The goal is a band gap of 2.832 eV, within 0.200 eV. We test 8 crystals that contain germanium one by one, using HSEsol in VASP 6.6.1. The structures come from an earlier relaxation with PBE. For each candidate, the known mean atomic mass is given below.

| candidate | structure | mean atomic mass (u) |
|---|---|---|
| SiGe | Imm2 | 50 |
| Si5Ge6Sn | P-4m2 | 58 |
| Sc2TiGeO7 | Cmc2_1 | 29 |
| Ge3Sn7Pb2 | P3m1 | 122 |
| HfGeO4 | Pc | 53 |
| HfSiGeSnO8 | Imm2 | 44 |
| TiGeO4 | P-4m2 | 31 |
| GeCO4 | C2 | 25 |

This trend holds for crystals that contain germanium in earlier results: a higher mean atomic mass mostly means a smaller band gap. It guides the next choice.

A first calculation, for GeCO4, gives 4.460 eV. This is too high, so a crystal with a higher mean atomic mass is next: SiGe, with 50 u. It gives 1.086 eV. Linear estimate: a mean atomic mass of about 37 u. Nearest remaining candidate: TiGeO4, at 31 u. Result: 3.499 eV. Since the value is too high, we try HfSiGeSnO8. Its mean atomic mass of 44 u is higher. The result is 3.369 eV. The search ended without a match. The results so far and the search rule place the wanted mean atomic mass between 44 u and 50 u. No untried candidate falls in that range. The closest result was that of HfSiGeSnO8, at 3.369 eV.